The task is to find the biaxial strain in the (010) plane at which Si4Ge5Sn (Cm) has a mean nearest-neighbour distance of 2.4740 Å, to within 0.0020 Å. The calculations use PET-OMat-S in UPET. For this question, results exist at 0, +1.2, +2.4 and +3.6 % only.

Run one is made at 0 %. It gives 2.4415 Å.

The value so far is too low. Since stretching a crystal usually moves its atoms apart, the next setting to try is +1.2 %, which gives 2.4590 Å.

Drawing a straight line through the last two points gives about +2.2 % for the target. The nearest setting we can use is +2.4 %. It gives 2.4731 Å.

That result is close enough to the target of 2.4740 Å, and no further runs are needed.